Searching crystals that contain selenium for a wanted maximum zone-centre phonon frequency without LO shift

The task here is to pick out, from 10 crystals that contain selenium, one with a maximum zone-centre phonon frequency without LO shift of 238.96 cm⁻¹ to within 7.00 cm⁻¹. The maximum zone-centre phonon frequency without LO shift is calculated one crystal after another, using PBEsol in VASP.

From earlier calculations, the mean nearest-neighbour distance of each candidate is already known:

```
candidate  structure  mean nearest-neighbour distance (Å)
LiAsSe2         C2/m                                 2.49
MgCuSe2        P-6m2                                 2.51
MgZn2SeS2       P3m1                                 2.35
IrSbSe        Pca2_1                                 2.55
GaBiSeO6        P312                                 1.90
CrNiSe2        P-3m1                                 2.49
ZnSe       NiAs type                                 2.65
Pb3SeS2        P-3m1                                 2.97
Pb5Se4S       I4/mmm                                 3.01
WSe3          P4/ncc                                 2.35
```

Earlier results for crystals that contain selenium show that those with a larger mean nearest-neighbour distance mostly have a lower maximum zone-centre phonon frequency without LO shift. That guides which candidate to try.

First candidate: MgZn2SeS2. Its maximum zone-centre phonon frequency without LO shift comes out at 356.10 cm⁻¹. The result is above the target, so the next candidate should have a larger mean nearest-neighbour distance. ZnSe has 2.65 Å and comes out at 192.24 cm⁻¹. A straight line through the last two results puts the target at a mean nearest-neighbour distance of about 2.56 Å. Among the remaining candidates, IrSbSe comes nearest, at 2.55 Å. It gives 238.19 cm⁻¹. Done. IrSbSe comes out at 238.19 cm⁻¹, within range of 238.96 cm⁻¹. That took three runs.